The question is which strain along [010] under uniaxial stress gives AlGaIn2Sb4 (Pmm2) a density of 5.35 g/cm³, to within 0.01 g/cm³. I answered it with PET-MAD-S 1.6 calculations in UPET. Runs are only available at -3, -1.5, 0, +1.5 and +3 %.

First run at 0 %, result 5.27 g/cm³.
Since stretching a crystal usually lowers its density and the value so far is too low, -1.5 % is the next setting to try. It gives 5.31 g/cm³.
Drawing a straight line through the last two results gives about -3.0 %. At -3 %, the closest setting, the result is 5.35 g/cm³.
Close enough to 5.35 g/cm³, so that ends the search after three runs.